At which strain along [11-20] under uniaxial stress does the mean nearest-neighbour distance of Ti3Co3SiGe2 (P-62m) reach 2.4169 Å, within 0.0007 Å? I answer this with PBEsol calculations in VASP 6.6.1. I can run calculations only at the following settings: -3, -2, -1 and 0 %.

The first run, at 0 %, gives 2.4203 Å. So far the result is too high. Because stretching a crystal usually moves its atoms apart, the next run used -2 %. It gives 2.4128 Å.

A straight line through the last two runs reaches the target at about -0.9 %. The nearest available setting is -1 %, which gives 2.4167 Å. The value is close enough to 2.4169 Å, so I end the search after three runs.